**Adjustment of the biaxial strain in the (100) plane to reach a chosen volume per atom for Hf2Ge (I4/mcm)**

Target: a volume per atom of 19.5 Å³ for Hf2Ge (I4/mcm), within 0.1 Å³. The setting varied is biaxial strain in the (100) plane, and each run is carried out with PBEsol in VASP 6.6.1. Calculations can be carried out only at -1.5, 0, +1.5 and +3 %, so any answer is restricted to these settings.

The first run, at 0 %, gives 18.7 Å³. At this point the result is too low. It is known that stretching a crystal usually gives it more volume, so the search moves to +3 %, obtaining 19.5 Å³. That is within the tolerance of the target value, and no further runs are needed.